# Dependence of the density of Sn2SeS3 (Ima2) on biaxial strain in the (001) plane

We sought the biaxial strain in the (001) plane at which the density of Sn2SeS3 (Ima2) reaches 4.69 g/cm³ within 0.01 g/cm³, using PBEsol calculations in VASP. Calculations are available only at the following settings: -1, 0, +1 and +2 %.

The first run, at -1 %, gives 4.84 g/cm³.

Because stretching a crystal usually lowers its density, a value that is too high indicates on which side the target lies. The next run was therefore made at 0 % and yielded 4.77 g/cm³.

A linear estimate from the last two results places the target near +1.1 %. At the closest available setting, +1 %, we obtain 4.70 g/cm³.

The result is within the tolerance, so no further runs were required.